**Finding the biaxial strain in the (010) plane at which ZrPtGe2 (Pmn2_1) reaches a target mean nearest-neighbour distance**

Calculations with PBEsol in VASP are used to find the biaxial strain in the (010) plane at which the mean nearest-neighbour distance of ZrPtGe2 (Pmn2_1) equals 2.587 Å to within 0.002 Å. Within this work, runs are possible at 0, +1.2, +2.4 and +3.6 % and at no other settings.

The first run, at +3.6 %, gives 2.625 Å. It is known that stretching a crystal usually moves its atoms apart. With the present value too high, the next run therefore uses +1.2 %, which yields 2.596 Å.

From a straight line through the last two points, about +0.5 % should reach the target. Running at the nearest setting, 0 %, gives 2.586 Å. The tolerance is satisfied at this point, which concludes the search.